**Search among crystals that contain silver for a crystal with the wanted Fermi velocity**

Which of these 14 crystals that contain silver comes to a Fermi velocity of 9.3 ×10⁵ m/s within 0.3 ×10⁵ m/s? Candidates are taken one at a time, with PBE calculations in VASP. Values of volume per atom already calculated for the candidates:

\begin{tabular}{lrr}
\hline
candidate & structure & volume per atom (Å³) \\
\hline
Ag2Pd & Immm & 16.866 \\
InAg2 & R-3m & 20.114 \\
CuAgPtSn & F-43m & 16.831 \\
AlAgAu & R3m & 17.277 \\
MgGaAgPt & F-43m & 16.603 \\
LiAgSn2 & P-3m1 & 23.368 \\
CuAgO & half-Heusler & 13.903 \\
NiAgAsCl & R3m & 18.673 \\
Co2Ag & CdI2 type & 13.323 \\
AgPt & P4/mmm & 16.544 \\
AgRuSO & R3m & 14.567 \\
CuAgIrMo & P3m1 & 15.191 \\
TaAlAgRu & F-43m & 15.994 \\
NiCuAgSn & F-43m & 15.448 \\
\hline
\end{tabular}

For crystals that contain silver, earlier data show a higher Fermi velocity mostly accompanying a larger volume per atom. That trend informs which candidate comes next.

Starting with AgRuSO: 2.3 ×10⁵ m/s. That is too low, so a crystal with a larger volume per atom is next: NiAgAsCl, whose volume per atom is 18.673 Å³. It gives 3.2 ×10⁵ m/s. Below target, hence a candidate with a larger volume per atom: LiAgSn2, with 23.368 Å³, giving 9.3 ×10⁵ m/s. That is the one. Three runs in all.